This search finds the pressure that gives Al4C3 (R-3m) a basal-plane lattice thermal conductivity at 300 K of 33 W/(m K), within 1 W/(m K). Each run is a PBEsol calculation in VASP. No setting other than 0, 2, 4 and 8 GPa can be run.

Run one, at 0 GPa: 26 W/(m K).

Since the first run sat at the edge of the available settings and fell short of the target, the search can move in one direction only. 4 GPa comes next and yields 31 W/(m K).

Still short of the target after a step in the right direction. Going on to 8 GPa gives 36 W/(m K).

The settings 4 GPa and 8 GPa are neighbours, and the target of 33 W/(m K) falls between their results. Neither is within tolerance. The best available is 4 GPa, with 31 W/(m K). Interpolation between the two suggests about 5.6 GPa.